Goal: a minimum direct gap of 3.061 eV for ZnTe (zinc blende), within 0.010 eV, by adjusting the thickness of a film with (110) faces. Calculations: PBE0@PBE, GPAW. Before these calculations, the structures had been relaxed with PBE. The only settings available for runs are 6.6, 8.7, 10.9 and 13.1 Å.

I started at 6.6 Å, which gives 3.295 eV. Since the starting setting was already an extreme one and the result was too high, I could only move in one direction. The next run, with 8.7 Å, gives 3.263 eV. I kept going the same way, to 10.9 Å, and got 3.132 eV. Not far enough yet, so the next run is further along at 13.1 Å, which gives 3.058 eV. This lies within the tolerance, which ends the search after four runs.